Runs in VASP with PBEsol are used to find the strain along [0001] under uniaxial stress at which the transverse strain of AlGa2InSb4 (R3m) comes to -0.342 %, to within 0.070 %. The choice is restricted to -3, -1.5, +1.5 and +3 %.

A first run is made at -1.5 %. It gives 0.342 %. +1.5 % is tried next because the value so far is too high and a crystal that is stretched in one direction usually shrinks across it. The result is -0.318 %. The result is within the tolerance. The search is complete after two runs.